**Finding the pressure that gives Sr2ZnN2 (I4/mmm) a chosen isotopically pure lattice thermal conductivity at 300 K**

We want the pressure at which Sr2ZnN2 (I4/mmm) has an isotopically pure lattice thermal conductivity at 300 K of 13.9 W/(m K), within 0.4 W/(m K). To find it, runs are made with PET-OMat-S in UPET 0.3.1. Calculations can be run only at the following settings: 0, 5, 10 and 20 GPa.

Starting at 0 GPa, we obtain 4.8 W/(m K). With the first run already at an end of the range and its value too low, there was just one direction left to go. Moving that way to 5 GPa gave 8.2 W/(m K).

A straight line through the last two runs reaches the target at about 13.4 GPa. The nearest available setting is 10 GPa, which gives 10.6 W/(m K). A linear estimate from the last two runs puts the target at roughly 16.9 GPa. We therefore run at 20 GPa, the closest available setting, and obtain 13.7 W/(m K). That is close enough to the target to count, and the search ends here.

The table below lists every run described above, in the order in which it was carried out.

```
pressure (GPa),"lattice thermal conductivity at 300 K, single isotopes (W/(m K))"
0,4.8
5,8.2
10,10.6
20,13.7
```